The task: find the strain along [001] under uniaxial stress at which RuOsAs4 (P2/m) has a maximum zone-centre phonon frequency without LO shift of 314.1 cm⁻¹, give or take 0.5 cm⁻¹. Each trial is a PET-MAD-S 1.6 calculation run in UPET 0.3.1. Keep in mind that results can be obtained for -1.5, -0.75, 0, +0.75 and +1.5 % only, so those are the settings we can check.

The first run, at 0 %, gives 312.8 cm⁻¹. Since the result is too low and one point says nothing about the trend, we also try +0.75 %. This gives 310.7 cm⁻¹. From the last two results, a straight line suggests about -0.46 %. So we try -0.75 %, the nearest available setting. The result is 315.2 cm⁻¹. Neither -0.75 % nor 0 % gives a result within the tolerance, although the target of 314.1 cm⁻¹ lies between them and they are neighbouring settings. The nearer one is -0.75 %, at 315.2 cm⁻¹. If we join the two results with a straight line, the target is reached at about -0.41 %.